We want to find the biaxial strain in the (11-20) plane at which TaCo6W (P-6m2) has a mean nearest-neighbour distance of 2.4069 Å, give or take 0.0020 Å. To find it, we run PBEsol calculations in Quantum ESPRESSO 7.5. The available settings are limited to -3.6, -2.4, -1.2 and 0 %.

The first calculation is done at 0 %. It comes out at 2.4514 Å.

Our current value is too high, and stretching a crystal usually moves its atoms apart. The search therefore moves to -2.4 %, which gives 2.4230 Å.

A linear estimate from the last two runs points to about -3.8 %. The nearest setting we can use is -3.6 %, and it gives 2.4078 Å.

This lies within the tolerance around the target of 2.4069 Å, and the search stops after three runs.